Aim: find the biaxial strain in the (001) plane at which Zr2Ag (I4/mmm) has a product of resistivity and mean free path of 15.541 ×10⁻¹⁶ Ω m², within 0.200 ×10⁻¹⁶ Ω m². Calculations with PBEsol in the unnamed code. Only the following settings are open for runs: -0.75, 0, +0.75 and +1.5 %.

Initial setting 0 %. Result: 14.123 ×10⁻¹⁶ Ω m². Too low. One run does not show which way to go, so a second run at +1.5 %: 16.038 ×10⁻¹⁶ Ω m².

The results at 0 % and +1.5 % enclose the target. At +0.75 %, in between, the value is 15.117 ×10⁻¹⁶ Ω m². Between +0.75 % and +1.5 % there is no further setting, and the target 15.541 ×10⁻¹⁶ Ω m² lies between their results without either being within tolerance. Nearest result: 15.117 ×10⁻¹⁶ Ω m², from +0.75 %. Estimated crossing by straight line: about +1.10 %.

All runs described above are listed below in the order they were made.

```json
[
  {"strain (%)": 0, "resistivity × mean free path (×10⁻¹⁶ Ω m²)": 14.123},
  {"strain (%)": 1.5, "resistivity × mean free path (×10⁻¹⁶ Ω m²)": 16.038},
  {"strain (%)": 0.75, "resistivity × mean free path (×10⁻¹⁶ Ω m²)": 15.117}
]
```